### Search for a specified minimum direct gap in films that contain mercury

Using PBE in VASP, we calculate the minimum direct gap of 14 films that contain mercury one by one until a value of 0.67 eV, within 0.05 eV, is found.

For each candidate, the mean nearest-neighbour distance from earlier calculations is given below.

| candidate | crystal structure | film | mean nearest-neighbour distance (Å) |
|---|---|---|---|
| Mg2ZnHgTe4(11-20) | R3m | 11.4 Å | 2.742 |
| Cd2HgSeS2(11-20) | P3m1 | 6.4 Å | 2.539 |
| HgZnTe2(11-20) | P3m1 | 6.8 Å | 2.680 |
| ZnHgTeS(11-20) | P3m1 | 6.5 Å | 2.433 |
| ZnHg2Te2Se(100) | I-4m2 | 6.7 Å | 2.674 |
| Cu2HgI4(101) | I-42m | 16.7 Å | 2.623 |
| Hg2PBr(11-20) | R3m | 6.5 Å | 2.476 |
| HgWTeO6(100) | P-42_1m | 8.0 Å | 1.873 |
| MgHg2SeS2(11-20) | P3m1 | 4.3 Å | 2.422 |
| Zn2Hg3Te4Se(010) | Cm | 6.7 Å | 2.645 |
| MgHg4S5(11-20) | R3m | 8.4 Å | 2.483 |
| CdHg4Te5(100) | I-4m2 | 9.4 Å | 2.814 |
| Zn2Cd2HgS5(11-20) | R3m | 8.1 Å | 2.409 |
| ZnCdHgTe3(010) | Imm2 | 9.2 Å | 2.734 |

Among films that contain mercury, a larger mean nearest-neighbour distance mostly goes with a smaller minimum direct gap, according to earlier results. The search uses this trend.

The first candidate is Hg2PBr(11-20), with a calculated minimum direct gap of 1.84 eV.

This is above the target, so a crystal with a larger mean nearest-neighbour distance is next: CdHg4Te5(100), with 2.814 Å. It gives 0.67 eV.

It is the crystal that was looked for, and the search ends here.